Goal: an in-plane stress of 1.13 GPa ± 0.20 GPa for CdAg7 (Cmmm), by varying the biaxial strain in the (010) plane. Calculations: PBEsol, VASP. Runs are possible only at -2, -1, +1 and +2 %.

At +2 %: 1.59 GPa. The current value is too high. As more stretching needs more tensile stress, −1 % is the setting to try next. It gives −1.30 GPa. Between −1 % and +2 % the target is crossed. At +1 %: 1.10 GPa. The target of 1.13 GPa is met within the tolerance, and the search stops here. Between the runs, an interpolation puts exactly 1.13 GPa at about +1.06 %.

In order, the runs were as follows.

```
strain (%)	in-plane stress (GPa)
2	1.59
-1	-1.30
1	1.10
```